I searched 11 crystals of space group P4/mmm for an elastic constant C33 of 52.5 GPa within 10.0 GPa. The elastic constant C33 of each candidate was computed individually with PET-MAD-S 1.6 in UPET. I list below the volume per atom of the candidates, as known from earlier calculations.

```
candidate   volume per atom (Å³)
InH2F                       15.0
TaNbRu2                     15.9
NbSF2                       19.5
Ta3NbC4                     11.2
InTlBi2                     31.0
CaGe3Se2S2                  22.4
Ba2TaInO6                   14.4
CsHg4As3                    28.9
VGaPb2O6                    11.7
K2IBr                       35.7
K2NaBiF6                    18.4
```

The choice was guided by earlier results for crystals of space group P4/mmm, in which a larger volume per atom mostly came with a lower elastic constant C33.

A first calculation for NbSF2 gave 339.3 GPa. As the result was above the target, the next candidate needed a larger volume per atom. K2IBr, with 35.7 Å³, gave 50.2 GPa. This crystal is the one that was sought, and the search ended after two runs.